Finding a crystal with a given formation energy among crystals of space group P-6m2 that contain nitrogen

The question is which of 10 crystals of space group P-6m2 that contain nitrogen has a formation energy of -1.773 eV/atom, within 0.080 eV/atom. It is answered by calculating the formation energy of the candidates one by one, with LDA in SIESTA.

The table below gives the volume per atom for each candidate, as obtained in earlier calculations.

| candidate | volume per atom (Å³) |
|---|---|
| BN | 8.405 |
| Ta2VN3 | 9.773 |
| SiSnN2 | 14.005 |
| TaNb2CN2 | 10.695 |
| Na2NCl | 17.470 |
| ZrHfN2 | 11.357 |
| BeGeN2 | 10.281 |
| CdAgN | 17.277 |
| Nb2VCN2 | 10.012 |
| ZnGeN2 | 12.281 |

Earlier results for crystals of space group P-6m2 that contain nitrogen show that those with a larger volume per atom mostly have a higher formation energy. This is used to guide the choice of the next candidate. To begin with, the formation energy of ZnGeN2 is calculated. It is 0.285 eV/atom. The result lies above the target. For this reason BN is taken next, as its volume per atom is smaller (8.405 Å³). A value of -1.731 eV/atom is obtained. This crystal is therefore the one that was looked for, and the search is complete.